## A screen of films that contain oxygen by ionisation energy

Among 13 films that contain oxygen, the question is which has an ionisation energy of 5.435 eV, within 0.100 eV. To answer it, candidates are calculated in turn with HSEsol in VASP 6.6.1. All structures were first relaxed with PBEsol. Only then were the listed properties calculated, with a different method. Values of the band gap for all candidates, known from earlier calculations, are given here.

| candidate | crystal structure | film | band gap (eV) |
|---|---|---|---|
| Mg4Sb2O(001) | I4/mmm | 21.6 Å | 0.26 |
| ScInCu2O4(010) | C2/m | 4.9 Å | 1.82 |
| Mg2Pt3O8(0001) | R-3m | 14.5 Å | 2.99 |
| Bi2SeO2(100) | I4/mmm | 7.7 Å | 2.11 |
| Ag2O(111) | Pn-3m | 10.9 Å | 1.47 |
| Cu2O(111) | Pn-3m | 9.8 Å | 1.92 |
| ZrO2(100) | P4_2/nmc | 8.9 Å | 4.53 |
| V2CdO6(010) | C2/m | 7.1 Å | 3.60 |
| ZnO(10-10) | wurtzite | 11.2 Å | 2.42 |
| TiO2(100) | Pbcn | 4.5 Å | 4.65 |
| Al2CO(11-20) | R3m | 9.7 Å | 0.90 |
| NaLi9O5(311) | – | 14 Å, Na at the surface | 2.47 |
| SnSO(001) | P2_13 | 5.7 Å | 1.42 |

Within films that contain oxygen, the ionisation energy has mostly been higher where the band gap is larger, according to earlier results. This rule, limited to films that contain oxygen, steers the choice of candidates. We begin with Ag2O(111). Its ionisation energy comes out as 5.831 eV. That is too high, so the next candidate has a smaller band gap: Al2CO(11-20), with 0.90 eV. It gives 5.444 eV. That is within the tolerance of the target, and this crystal is the one we wanted.